Which of 9 crystals of space group Ama2 has a mean nearest-neighbour distance of 1.98 Å, within 0.03 Å? The mean nearest-neighbour distance is calculated for one candidate at a time, with PET-OMat-S in UPET. For all candidates, the mean atomic mass is known in advance. The values are as follows.

| candidate | mean atomic mass (u) |
|---|---|
| TaW3 | 183.12 |
| BaMgTe2O7 | 48.08 |
| NbV2In | 77.40 |
| AlGaIn2N4 | 47.80 |
| ZnGa2Te4 | 102.18 |
| CaCO3 | 20.02 |
| TaW | 182.39 |
| MnFeNiPd | 68.97 |
| ScAl2InN4 | 33.72 |

For crystals of space group Ama2, earlier results link a higher mean atomic mass with a larger mean nearest-neighbour distance in most cases. The choice of the next candidate followed this rule.

1. The first candidate is NbV2In. Its mean nearest-neighbour distance is 2.63 Å.
2. This lies above the target. A lower mean atomic mass is needed. CaCO3 has 20.02 u and gives 1.51 Å.
3. A straight line through the two latest results points to a mean atomic mass near 44.10 u. AlGaIn2N4 has a mean atomic mass of 47.80 u, the closest among those left. The result is 1.97 Å.

The crystal meets the condition. The search took three runs.